A search is made among 9 crystals of space group I-42d for a formation energy of -0.41 eV/atom, within 0.02 eV/atom. One candidate at a time is calculated, with r2SCAN+D3(BJ)-ATM in the unnamed plane-wave code.

The mean atomic mass of each candidate is already known and is listed below.

```
candidate  mean atomic mass (u)
MgGeN2                     31.2
MgGeP2                     39.7
MgGeBi2                   128.7
CdSiP2                     50.6
AgGaS2                     60.4
InCuTe2                   108.4
MgGeAs2                    61.7
MgGeSb2                    85.1
GaAuSe2                   106.2
```

Among crystals of space group I-42d, a higher mean atomic mass has mostly gone with a higher formation energy in earlier results. The choice is guided by this.

1. For CdSiP2, taken first, the formation energy is -0.29 eV/atom.
2. To bring the result down, MgGeN2 is calculated next, with a lower mean atomic mass of 31.2 u. It gives -0.75 eV/atom.
3. A straight line through the last two points meets the target at a mean atomic mass of about 45.5 u. MgGeP2 is taken as nearest, at 39.7 u, and gives -0.40 eV/atom.

This crystal meets the target. The search was completed in three runs.